**Selecting among films that contain lanthanum by their density of states near the Fermi level**

The question here is which of 11 films that contain lanthanum has a density of states near the Fermi level of 0.475 states/eV per atom to within 0.030 states/eV per atom. We calculate the density of states near the Fermi level candidate by candidate with r2SCAN, using the unnamed code. We start from the mean nearest-neighbour distance values of the candidates, which earlier calculations have already provided.

| candidate | crystal structure | film | mean nearest-neighbour distance (Å) |
|---|---|---|---|
| Th3LaNi4(100) | – | 14 Å, La at the surface | 2.740 |
| LaY(11-20) | R3m | 7.4 Å | 3.493 |
| La2InNi2(100) | P4/mbm | 7.5 Å | 2.584 |
| LaNi2SiSn(100) | I4mm | 4.3 Å | 2.390 |
| LaNiBP(100) | P4/nmm | 8.1 Å | 2.150 |
| LaBC(100) | I4mm | 6.0 Å | 1.774 |
| LaRhSi(001) | P2_13 | 12.7 Å | 2.528 |
| LaCu2Si2(100) | I4/mmm | 4.2 Å | 2.467 |
| La2Co2SiSn(100) | – | 8 Å, Sn at the surface | 2.491 |
| LaNiSi(100) | I4_1md | 8.4 Å | 2.523 |
| LaNi2P2(100) | I4/mmm | 4.0 Å | 2.323 |

We are guided by earlier results for films that contain lanthanum, in which a larger mean nearest-neighbour distance mostly came with a higher density of states near the Fermi level. For LaNiSi(100), the first candidate, we obtain 0.743 states/eV per atom. This is too high, so we turn to a crystal with a smaller mean nearest-neighbour distance: LaNiBP(100), whose mean nearest-neighbour distance is 2.150 Å. It gives 0.371 states/eV per atom. A linear estimate from the two latest results points to a mean nearest-neighbour distance around 2.254 Å, and LaNi2P2(100) (2.323 Å) is the nearest candidate still left. It gives 0.550 states/eV per atom. Our results, together with the rule that guided the search, narrow the mean nearest-neighbour distance of the wanted crystal to a window from 2.150 Å to 2.323 Å. No untried candidate lies in that window, so the search ends here after three runs. The closest result was 0.550 states/eV per atom for LaNi2P2(100).